## Screening of crystals of space group P4mm for a target maximum zone-centre phonon frequency without LO shift

The target is a maximum zone-centre phonon frequency without LO shift of 750.74 cm⁻¹, with a tolerance of 20.00 cm⁻¹, and the candidates are 11 crystals of space group P4mm. Their maximum zone-centre phonon frequency without LO shift is calculated individually with PBE+D3(BJ) in VASP 6.6.1. Known values of the mean atomic mass for the candidates are as follows.

| candidate | mean atomic mass (u) |
|---|---|
| In2SbAs | 107 |
| Li2Be2CS | 13 |
| Fe2PBr | 56 |
| In2IBrO2 | 78 |
| CaZrI2O2 | 70 |
| GaCuO2 | 41 |
| BaZrI2O2 | 86 |
| TlSbO2 | 90 |
| Ca2H2BrCl | 33 |
| In2BiSb | 140 |
| Sb2IBrO2 | 80 |

Within crystals of space group P4mm, those with a higher mean atomic mass have in earlier results mostly shown a lower maximum zone-centre phonon frequency without LO shift. The next candidate is chosen with this in mind.

BaZrI2O2 is calculated first and gives 472.51 cm⁻¹.

The value lies below the target. Choosing a lower mean atomic mass, the next candidate is GaCuO2 at 41 u, giving 517.95 cm⁻¹.

This is too low, so a crystal with a lower mean atomic mass is taken next: Li2Be2CS, with a mean atomic mass of 13 u. It gives 737.05 cm⁻¹.

This is the crystal that was looked for, and the search stops here.